Among 10 tin-doped crystals that contain silicon, one with a change in volume per atom of 1.04 %, within 0.10 %, was sought. Each candidate was calculated in turn with r2SCAN in the unnamed code. Earlier calculations had already given the distance to the site's neighbours for every candidate, as shown in the following table.

```json
[
  {"candidate": "WSi4C5", "crystal structure": "R3m", "defect": "Sn-doped, cell of 40 atoms", "mean distance to neighbours (Å)": 2.09},
  {"candidate": "Hf5Si3", "crystal structure": "P6_3/mcm", "defect": "Sn-doped, cell of 48 atoms", "mean distance to neighbours (Å)": 2.96},
  {"candidate": "Nb2WSi3C6", "crystal structure": "P3m1", "defect": "Sn-doped, cell of 48 atoms", "mean distance to neighbours (Å)": 2.35},
  {"candidate": "TiSi", "crystal structure": "Pnma", "defect": "Sn-doped, cell of 32 atoms", "mean distance to neighbours (Å)": 2.70},
  {"candidate": "Si11Ge3", "crystal structure": "Cm", "defect": "Sn-doped, cell of 28 atoms", "mean distance to neighbours (Å)": 2.55},
  {"candidate": "ScGaSiGeO7", "crystal structure": "P1", "defect": "Sn-doped, cell of 44 atoms", "mean distance to neighbours (Å)": 1.99},
  {"candidate": "Co3Si", "crystal structure": "P6_3/mmc", "defect": "Sn-doped, cell of 24 atoms", "mean distance to neighbours (Å)": 2.58},
  {"candidate": "BeAg2SiS4", "crystal structure": "I-4", "defect": "Sn-doped, cell of 40 atoms", "mean distance to neighbours (Å)": 2.40},
  {"candidate": "W3MoSi8", "crystal structure": "C2/m", "defect": "Sn-doped, cell of 36 atoms", "mean distance to neighbours (Å)": 2.70},
  {"candidate": "W4Si5Ge3", "crystal structure": "Amm2", "defect": "Sn-doped, cell of 24 atoms", "mean distance to neighbours (Å)": 2.75}
]
```

Earlier results for tin-doped crystals that contain silicon showed that those with a larger distance to the site's neighbours mostly had a smaller change in volume per atom. This guided the choice of candidates.

The search started from Sn-doped WSi4C5, which gave 2.17 %.

To bring the value down, a larger distance to the site's neighbours was needed. Sn-doped Nb2WSi3C6, with a distance to the site's neighbours of 2.35 Å, came next and gave 4.25 %.

For Sn-doped Nb2WSi3C6, the value moved the wrong way despite the rule of thumb, which showed that the distance to the site's neighbours was not the only factor. The search was continued. Since the value was too high, Sn-doped W4Si5Ge3 was calculated next, as its distance to the site's neighbours of 2.75 Å was larger. The result was 2.06 %.

A linear estimate from the last two results placed the target near a distance to the site's neighbours of 2.94 Å. The closest remaining candidate was Sn-doped Hf5Si3, at 2.96 Å, which gave 1.08 %.

This crystal met the target of 1.04 % and was therefore the one sought.